# Screening niobium-doped crystals that contain silicon by change in volume per atom

We search among 13 niobium-doped crystals that contain silicon for one with a change in volume per atom of 0.97 % within 0.10 %, computing one candidate after the other with r2SCAN in the unnamed plane-wave code.

From earlier calculations we already know the distance to the site's neighbours of every candidate. The table collects these values.

| candidate | crystal structure | defect | mean distance to neighbours (Å) |
|---|---|---|---|
| ZrTi3Si4 | Pm | Nb-doped, cell of 32 atoms | 2.6487 |
| HfTi7Si8 | Pm | Nb-doped, cell of 32 atoms | 2.6478 |
| HfSi2 | Cmcm | Nb-doped, cell of 30 atoms | 2.7519 |
| Ti3TaSi4 | Pmmm | Nb-doped, cell of 32 atoms | 2.7830 |
| Ti2TaVSi4 | Pmm2 | Nb-doped, cell of 32 atoms | 2.8141 |
| Ni2SiO4 | spinel | Nb-doped, cell of 28 atoms | 1.8884 |
| TiTaSi4 | F222 | Nb-doped, cell of 36 atoms | 2.8576 |
| Zr5Si3 | P6_3/mcm | Nb-doped, cell of 32 atoms | 2.7769 |
| MoSi2 | P6_222 | Nb-doped, cell of 27 atoms | 2.6375 |
| ZrHfTi2Si8 | Cm | Nb-doped, cell of 24 atoms | 2.7018 |
| Ti3MoSi4 | Pmmm | Nb-doped, −1.5% biaxial strain in the (010) plane, cell of 32 atoms | 2.7761 |
| SiGe | zinc blende | Nb-doped, cell of 54 atoms | 2.5265 |
| Si2N2O | Cmc2_1 | Nb-doped, cell of 40 atoms | 1.9622 |

To choose candidates, we use a trend from earlier results: among niobium-doped crystals that contain silicon, a larger distance to the site's neighbours mostly comes with a smaller change in volume per atom. The search begins with Nb-doped Si2N2O and obtains 2.59 %. Since the value is too high, we choose Nb-doped SiGe, with a larger distance to the site's neighbours of 2.5265 Å, and obtain 0.95 %. With this the target 0.97 % is reached, and this crystal is our answer. The search uses two runs.